Minimum direct gap of Zn3Cd2Se2S3 (R3m) as a function of strain along [0001] under uniaxial stress

The question addressed here is at which strain along [0001] under uniaxial stress the minimum direct gap of Zn3Cd2Se2S3 (R3m) comes to 1.670 eV within 0.020 eV. Calculations with r2SCAN in VASP provide the answer. Calculations are available only at the settings -3, -1.5, 0, +1.5 and +3 %.

The first run, at 0 %, gives 1.745 eV. This value is too high, and a single run does not show which direction to take, so a second run is made at +1.5 %. It gives 1.659 eV. With the result inside the tolerance, the search is complete after two runs.